### Choice of biaxial strain in the (001) plane for a set mean nearest-neighbour distance of HgCdSe2 (P-4m2)

This entry seeks the biaxial strain in the (001) plane at which HgCdSe2 (P-4m2) has a mean nearest-neighbour distance of 2.6605 Å. A deviation of 0.0004 Å is accepted. The runs use PBE+D3(BJ) in VASP. Runs are available only at the following settings: -1, -0.5, 0, +0.5 and +1 %.

A first calculation at +1 % yields 2.6628 Å. It is known that stretching a crystal usually moves its atoms apart. The value reached so far is too high. The next run therefore uses 0 %. Its result is 2.6589 Å. Drawing a straight line through the last two results gives about +0.41 %. The closest setting available is +0.5 %. It yields 2.6607 Å. This lies within the tolerance, and the search ends.